The search covers 9 crystals of three elements and looks for a density of 7.412 g/cm³ ± 0.200 g/cm³. Each candidate gets its own MACE-MPA-0+D3(BJ) calculation in MACE.

Already known for each candidate is the mean atomic mass, listed here:

```
candidate        mean atomic mass (u)
Ge2CO6 (C222)                      28
Cd2SeS (Cm)                        84
Ge2SnO6 (C222)                     40
InAgS2 (P-4m2)                     72
HfSnO4 (P2_1/m)                    60
HfSiO4 (Cmmm)                      45
SrH4O3 (Pmc2_1)                    17
Hf2SO (P-6m2)                     101
GaIn3O6 (R3)                       51
```

The choice follows a trend seen in earlier results for crystals of three elements. Those with a higher mean atomic mass mostly have a higher density.

The first candidate is Hf2SO, with a density of 12.081 g/cm³.

The result exceeds the target. We move to a lower mean atomic mass and pick HfSnO4 (60 u), which gives 8.714 g/cm³.

A straight line through the last two results puts the target at a mean atomic mass of about 44 u. Of the remaining candidates, HfSiO4 comes closest (45 u) and gives 7.462 g/cm³.

This crystal meets the target of 7.412 g/cm³. The search ends after three runs.